Finding the strain along [001] under uniaxial stress that gives ScSb (rock salt) a desired uniaxial stress

To find out which strain along [001] under uniaxial stress gives ScSb (rock salt) a uniaxial stress of 2.9 GPa, within 0.4 GPa, we carry out a series of LDA calculations in VASP 6.6.1. Calculations are available only at the following settings: -2, -1, +1 and +2 %.

The first run, at -1 %, gives -1.9 GPa. With the result too low, we can rely on a simple physical fact: more stretching needs more tensile stress. The setting that this suggests next is +1 %, and it gives 1.7 GPa. The last two runs, joined by a straight line, suggest about +1.7 %. We therefore try +2 %, the nearest available setting, which gives 3.1 GPa. With that, the target is met within the tolerance, and the search ends.